# Locating the thickness of a film with (100) faces at which LiZnPS4 (I-4) attains a target minimum direct gap

At which thickness of a film with (100) faces does LiZnPS4 (I-4) attain a minimum direct gap of 2.78 eV (tolerance 0.01 eV)? This is addressed with PBEsol calculations performed in Quantum ESPRESSO. Calculations are available only at the following settings: 5.7, 8.6, 11.4 and 14.3 Å.

The search starts at 8.6 Å, giving 2.73 eV. The result is below the target. A single run does not indicate the direction, so 14.3 Å is tested next, giving 2.68 eV. The step went the wrong way. A run on the opposite side, at 5.7 Å, gives 2.78 eV. The setting 5.7 Å yields 2.78 eV, which satisfies the target of 2.78 eV. Three runs were needed.